This section describes a search among 13 crystals that contain germanium for a band gap of 1.1 eV, with a tolerance of 0.2 eV. Calculations are performed with HSE06 in VASP 6.6.1, one candidate at a time. Prior to these calculations, all structures were relaxed with PBEsol.

Known values of the mean atomic mass for the candidates are collected in the table below.

| candidate | structure | mean atomic mass (u) |
|---|---|---|
| Si3Ge3N8 | Pm | 30 |
| TiSi2GeN4O2 | P1 | 26 |
| CsGeI2Cl | Pmmm | 99 |
| SiGe2 | P3m1 | 58 |
| SiGeSn2O8 | Immm | 39 |
| Si5Ge3 | P3m1 | 45 |
| ZnGeCS | P3m1 | 46 |
| SiGeN2O | P2_1 | 29 |
| ZrTiGe2O6 | Pmm2 | 38 |
| HfTiGe2O6 | Amm2 | 47 |
| Sr2Ca2GeSn | Pmn2_1 | 74 |
| SiGe2SnO8 | P2 | 35 |
| TiGe | zinc blende | 60 |

In earlier results for crystals that contain germanium, the band gap is mostly smaller when the mean atomic mass is higher. The selection of candidates is based on this.

As the first candidate, Si3Ge3N8 is calculated, and its band gap comes out as 4.9 eV.

This result is above the target, so a crystal with a higher mean atomic mass is taken next: Sr2Ca2GeSn, whose mean atomic mass is 74 u. It gives 0.7 eV.

A lower mean atomic mass is sought in the next candidate because the last result lies below the target. This leads to TiGe, with 60 u, which gives 0.6 eV.

The result for TiGe moved away from the target, contrary to the rule of thumb, which shows that the mean atomic mass is not the only factor. The search is continued. A lower mean atomic mass is sought in the next candidate because the last result lies below the target. This leads to SiGe2, with 58 u, which gives 1.0 eV.

With this result inside the tolerance, the crystal is identified as the one sought, after four runs.